Which of 13 crystals that contain zirconium has a formation energy of −3.4377 eV/atom, within 0.1000 eV/atom? We calculate the formation energy for one candidate at a time with r2SCAN in VASP. Before starting, we gather the mean nearest-neighbour distances of the candidates from earlier calculations, as shown in the table below.

```
candidate            mean nearest-neighbour distance (Å)
ZrTi3NbN5 (I4mm)                                  2.1203
ZrMoSi4 (P2)                                      2.5645
ZrHf2SiO8 (P2)                                    1.9078
ZrRuSi (Pnma)                                     2.5692
ZrHfTi4N6 (C2/m)                                  2.1361
ZrIr2MoSi2 (Pmn2_1)                               2.4982
ZrHfCN (Cm)                                       2.2886
Zr3GeSn2 (Cm)                                     2.8235
ZrNbO4 (P-4m2)                                    2.0532
ZrHf3Si4 (Pm)                                     2.5813
ZrGa2 (Cmmm)                                      2.7613
ZrTiNb2Si4 (Pmm2)                                 2.6070
Sr3ZrTi2O9 (Cmmm)                                 2.1129
```

Among crystals that contain zirconium, a larger mean nearest-neighbour distance has mostly gone together with a higher formation energy in earlier results. This helps us decide which candidate to try.

Starting with ZrIr2MoSi2, we get −0.8903 eV/atom. To bring the result down, we choose ZrHf2SiO8, whose mean nearest-neighbour distance is smaller at 1.9078 Å. The calculation gives −3.5007 eV/atom. The value agrees with the target within the tolerance, and the search is complete after two runs.